The search covers 14 crystals of space group R-3m, looking for a density of 4.667 g/cm³ with a tolerance of 0.300 g/cm³. Each candidate is calculated separately with PBE in VASP 6.6.1.

The search can draw on the mean atomic mass, which is known for every candidate:

| candidate | mean atomic mass (u) |
|---|---|
| HfCrC2 | 63.6 |
| Al2Ni5Pt | 67.8 |
| Mg4ZnO5 | 24.3 |
| TaCo3 | 89.4 |
| In2SbAs | 106.6 |
| TiSn3S8 | 55.0 |
| TiV | 49.4 |
| TaNbMn2Ru4 | 98.5 |
| Fe3Co3S8 | 42.9 |
| TiNbAl2 | 48.7 |
| AuPt | 196.0 |
| Eu2TeSe | 127.6 |
| Sb | 121.8 |
| Ga3In2N5 | 50.9 |

Earlier results show a trend among crystals of space group R-3m: the mean atomic mass and the density mostly rise together, so a higher mean atomic mass points to a higher density. The candidates are chosen accordingly.

1. The first candidate is Mg4ZnO5, with a density of 4.151 g/cm³.
2. With the result below the target, the search moves to a higher mean atomic mass and takes Fe3Co3S8 (42.9 u), which gives 4.896 g/cm³.

This is the crystal sought, and the search ends.